Finding the biaxial strain in the (010) plane that gives TaAs2 (C2/m) a chosen mean nearest-neighbour distance

For TaAs2 (C2/m), we look for the biaxial strain in the (010) plane at which the mean nearest-neighbour distance comes to 2.6159 Å, within 0.0020 Å. Each run is a calculation with PW91 in VASP 6.6.1. Calculations are available only at the following settings: -0.8, 0, +0.8 and +1.6 %.

Our starting point is +0.8 %, which gives 2.6397 Å.

The value so far is too high. Since stretching a crystal usually moves its atoms apart, the next setting should lie on the side this indicates, so we try -0.8 %. It gives 2.6151 Å. The search therefore ends after two runs, since the result is within the tolerance.